I wanted to find the biaxial strain in the (110) plane at which CdZnS2 (P-4m2) has a strain normal to the plane of 1.3 % (tolerance 0.1 %), so I ran SIESTA with RPBE at several settings. Any run I do has to be at one of -1, -0.5, +0.5 and +1 %, as no other settings are possible.

I started at +1 % and got −1.3 %. The value so far was too low. Since a crystal that is stretched in a plane usually gets thinner across it, I knew which side to go to, and the next run at +0.5 % gave −0.7 %. A straight line through the last two runs reaches the target at about −1.17 %. The nearest setting I could use was −1 %, and it gave 1.2 %. Close enough to the target, so I stopped here.